Target: a mean nearest-neighbour distance of 2.58 Å for GaInSbAs (R3m), within 0.01 Å. The setting varied is biaxial strain in the (0001) plane, and each run is carried out with PBE+D3(BJ) in CP2K. No intermediate settings are available, as runs are limited to -4.5, -3, -1.5 and 0 %.

A first calculation at 0 % returns 2.63 Å. Because stretching a crystal usually moves its atoms apart and the current value is too high, the workflow selects -1.5 % as the next setting. It returns 2.61 Å.

Since the value has moved towards the target but not reached it, -3 % is tried next, with a result of 2.60 Å. The step was not large enough. Going on to -4.5 % gives 2.58 Å. This lies within the tolerance, so the search ends.

A complete list of the runs, in chronological order, is given below.

```
strain (%)  mean nearest-neighbour distance (Å)
0                                          2.63
-1.5                                       2.61
-3                                         2.60
-4.5                                       2.58
```